A search was made for the biaxial strain in the (001) plane at which the band gap of FeS2 (Pnnm) equals 0.719 eV to within 0.020 eV, using PBE as implemented in CP2K. Calculations are available only at -2, -1, 0, +1 and +2 %, so the search is confined to these settings.

A first run at 0 % produces 0.875 eV. To learn how the value responds, a second run at +1 % follows the first, too high, result. It gives 0.790 eV. The straight line connecting the two latest results crosses the target at about +1.8 %, and the nearest available choice, +2 %, gives 0.712 eV. This lies within the tolerance, and the search ended there.